Goal: among 14 crystals of space group P3m1, find one with a mean nearest-neighbour distance of 2.5893 Å, within 0.0300 Å. Mean nearest-neighbour distance is calculated one candidate at a time with PBEsol in the unnamed code. Known mean atomic mass for each candidate:

| candidate | mean atomic mass (u) |
|---|---|
| Cu2IF | 68 |
| MgZn3S4 | 44 |
| NiAuPdSn | 120 |
| Si3Sn2C3 | 45 |
| YAl2Ga3N6 | 36 |
| Ga8As7P | 70 |
| HfSi3O8 | 33 |
| TiV2MoN4 | 38 |
| TiTaNb2N4 | 59 |
| Cd3Te2Se | 112 |
| Al2GaN3 | 28 |
| Cd4Se3S | 90 |
| Si5Ge5Pb2 | 76 |
| TaWGe | 146 |

Earlier results for crystals of space group P3m1 show that a higher mean atomic mass mostly comes with a larger mean nearest-neighbour distance. This guides the choice of candidate.

The first crystal calculated is TiTaNb2N4, with a mean nearest-neighbour distance of 2.1641 Å. The result is below target, so Cd3Te2Se, with a higher mean atomic mass of 112 u, is next. It gives 2.7197 Å. Straight-line estimate for mean atomic mass: 100 u. Of the remaining crystals, Cd4Se3S (90 u) comes closest. Result 2.5894 Å. The result is close enough to 2.5893 Å, so this crystal is the one. Search finished.